Among 11 crystals of space group Fm-3m, which one has a density of 6.79 g/cm³, to within 0.20 g/cm³? Candidates are calculated one after the other with PET-MAD-S 1.6 in UPET.

For all candidates, the mean atomic mass is available in advance. The values are as follows.

```
candidate	mean atomic mass (u)
Sr2HfTiO6	49.8
Ta3W	181.7
In3Sn	115.8
Cs2RbAgF6	57.3
Ge3Sn	84.1
CsKMg2F6	33.5
Cs2SnPbCl6	80.4
InAg3	109.6
Ba2TiSnO6	53.7
Tl2SnF6	71.3
CaZrF6	30.7
```

The selection of candidates is guided by earlier results for crystals of space group Fm-3m, in which a higher mean atomic mass mostly goes with a higher density.

Sr2HfTiO6 is taken as the first candidate. The calculated density is 6.41 g/cm³.

Since the result falls short of the target, the next candidate should have a higher mean atomic mass. Ba2TiSnO6, at 53.7 u, is selected and yields 6.65 g/cm³.

This is the crystal that was sought, and the search concludes here.